Locating the biaxial strain in the (100) plane at which Li2TaNbO6 (Amm2) attains a prescribed band gap

This section follows a search for the biaxial strain in the (100) plane that gives Li2TaNbO6 (Amm2) a band gap of 3.43 eV, within 0.01 eV, the band gap being calculated with PBE in CP2K. All structures had first been relaxed with PBEsol, and the present calculations were carried out on these relaxed structures. The search is confined to the settings -1.5, -0.75, 0, +0.75 and +1.5 %, since these are the only ones at which a run can be made.

A first calculation at 0 % yields 3.41 eV. The result falls short of the target. With only one run it is not yet known which way the setting should change, so a second run follows at +1.5 %, and it yields 3.45 eV. The last two runs, joined by a straight line, suggest that the target is reached at about +0.75 %. We therefore take +0.75 %, the nearest setting, and obtain 3.43 eV. With this value inside the tolerance, the search comes to an end.